Find the biaxial strain in the (0001) plane that brings the strain normal to the plane of GaInP2 (P3m1) to −0.53 % within 0.06 %. Calculations use PBEsol in ABINIT. The runs are restricted to -1.5, -0.75, +0.75 and +1.5 %, and no other settings are available.

The first run, at +0.75 %, gives −0.35 %.

So far the result is too high, and a crystal that is stretched in a plane usually gets thinner across it. This points to +1.5 %, where we obtain −0.67 %.

No setting meets the tolerance. The neighbouring settings +0.75 % and +1.5 % give results either side of the target of −0.53 %, but neither lies close enough. The nearer is +1.5 %, with −0.67 %, and a straight line between the two results reaches −0.53 % at about +1.17 %.